This entry looks for a maximum zone-centre phonon frequency without LO shift of 597.3 cm⁻¹, to within 10.0 cm⁻¹, among 11 crystals that contain indium, calculating one candidate at a time with MACE-MPA-0+D3(BJ) in MACE.

From earlier runs, the volume per atom of each candidate is as follows.

| candidate | volume per atom (Å³) |
|---|---|
| In6Se5S (Cm) | 29.68 |
| Ga7InSe8 (P3m1) | 25.30 |
| ScInO3 (R-3c) | 12.47 |
| YInO3 (P3m1) | 13.19 |
| ScGa2InO6 (R3) | 10.98 |
| Al2GaIn2As5 (Cm) | 24.91 |
| BaNaIn3P4 (P-43m) | 28.91 |
| LiInSe2 (P-4m2) | 25.43 |
| GaInTeSe (P-6m2) | 29.64 |
| AlInBi2 (F-43m) | 34.70 |
| GaInAsN (Cm) | 19.98 |

For crystals that contain indium, past results show a larger volume per atom usually together with a lower maximum zone-centre phonon frequency without LO shift. Candidates are picked accordingly.

1. For GaInTeSe, the first candidate, the calculated maximum zone-centre phonon frequency without LO shift is 259.1 cm⁻¹.
2. Too low. Next is ScGa2InO6, which has a smaller volume per atom (10.98 Å³), giving 631.2 cm⁻¹.
3. The two most recent results, joined by a straight line, point to a volume per atom of roughly 12.68 Å³. ScInO3, with 12.47 Å³, is the nearest remaining candidate, and its calculation gave 627.8 cm⁻¹.
4. The linear estimate from the last two results is a volume per atom of about 25.84 Å³. Of the crystals left, LiInSe2, at 25.43 Å³, is nearest, and it gives 389.9 cm⁻¹.
5. A linear estimate from the last two results places the target near a volume per atom of 14.13 Å³. The closest remaining candidate is YInO3 (13.19 Å³), which gives 490.4 cm⁻¹.

Search closed without a result. The target was 597.3 cm⁻¹, and from the completed runs and the search rule the volume per atom needed falls between 12.47 Å³ and 13.19 Å³. For the candidates still untried, every volume per atom lies outside that range. ScInO3's result of 627.8 cm⁻¹ came closest.